A crystal with a maximum atomic spin moment of 0.7 μB, to within 0.1 μB, is to be found among 11 crystals that contain platinum. Each candidate is calculated in turn with revPBE in SIESTA 5.4.2. Prior to these calculations, all structures were relaxed with PBEsol.

The density of states near the Fermi level of each candidate, known from earlier calculations, is listed in the following table.

```
candidate   structure  DOS within 0.2 eV of the Fermi level (states/eV per atom)
MnFeNiPt         Pmmm                                                       1.15
Ni2PdPt          Pmmm                                                       1.44
Fe5Ni2Pt3      P4/mmm                                                       0.70
Fe2Co2NiPt       Amm2                                                       0.82
Co3Ni3Pt          R3m                                                       1.23
AlCo2Pt          Pmmm                                                       1.18
CoCu2Pt3         P3m1                                                       0.72
Co3Ni3Pt2          Pm                                                       1.11
NiPt           P4/mmm                                                       1.39
Mn2Fe5Pt         Amm2                                                       1.06
Fe3Pt          P4/mmm                                                       0.81
```

Earlier results for crystals that contain platinum show that those with a higher density of states near the Fermi level mostly have a smaller maximum atomic spin moment. This was used to guide the choice of candidates.

The calculation for the first candidate, Fe5Ni2Pt3, yields 2.9 μB. With the result too high, NiPt is taken next, as its density of states near the Fermi level of 1.39 states/eV per atom is higher. It gives 0.7 μB. The target of 0.7 μB is matched within the tolerance by this crystal, and the search was closed after two runs.